This search went through 8 crystals of space group I4/mmm to find one with an effective hole mass of 0.209 mₑ, within 0.050 mₑ, with the effective hole mass obtained for each candidate in turn from revTPSS calculations in VASP.

Before the search began, we collected the band gap of each candidate from earlier calculations, as shown in the table.

```
candidate  band gap (eV)
Sr2PbO4             1.41
SnPb4Te5            0.54
Ca2GeO4             3.32
Sc2GaN3             0.45
CsAuBr3             0.59
Al2GaN3             2.69
Sr2ZrO4             3.26
Sr2SiO4             4.22
```

For crystals of space group I4/mmm, earlier results had shown that the band gap and the effective hole mass mostly rose together, with a larger band gap giving a larger effective hole mass. We relied on this when choosing.

First, Sr2PbO4 was calculated, giving an effective hole mass of 1.428 mₑ.

Since the value was too high, the next candidate had a smaller band gap. This was SnPb4Te5, with a band gap of 0.54 eV, and it gave 0.135 mₑ.

A linear estimate based on the last two results gave a band gap of about 0.59 eV. CsAuBr3, with 0.59 eV, came nearest of the candidates left and gave 0.184 mₑ.

This was the crystal in question, found after three runs.